Target: minimum direct gap of 0.8 eV, tolerance 0.1 eV, among 12 crystals of three elements. Minimum direct gap is computed per candidate, using LAK in VASP 6.6.1. Structures were relaxed beforehand with rVV10.

Available beforehand: mean atomic mass for every candidate.

<table>
<tr><th>candidate</th><th>mean atomic mass (u)</th></tr>
<tr><td>Ge2SeS (Pmc2_1)</td><td>64</td></tr>
<tr><td>GeSb2Te4 (R3m)</td><td>118</td></tr>
<tr><td>Ge2SeS (P2_1/m)</td><td>64</td></tr>
<tr><td>W3MoSe8 (P-6m2)</td><td>107</td></tr>
<tr><td>SrSnO2 (Cmc2_1)</td><td>60</td></tr>
<tr><td>Pb2SO (P-4m2)</td><td>116</td></tr>
<tr><td>GeBi2Te4 (R-3m)</td><td>143</td></tr>
<tr><td>BaSnO2 (Cmc2_1)</td><td>72</td></tr>
<tr><td>SnSb2Te4 (R-3m)</td><td>125</td></tr>
<tr><td>GeSnO2 (Cmc2_1)</td><td>56</td></tr>
<tr><td>Pb2SeO (P-4m2)</td><td>127</td></tr>
<tr><td>CdSnO2 (Cmc2_1)</td><td>66</td></tr>
</table>

Guide for the selection: in earlier results for crystals of three elements, mean atomic masses and minimum direct gaps mostly move in opposite directions.

Starting point GeSnO2, result 2.6 eV. The result is above target, so GeBi2Te4, with a higher mean atomic mass of 143 u, is next. It gives 0.8 eV. This crystal meets the target within tolerance. The search stops here.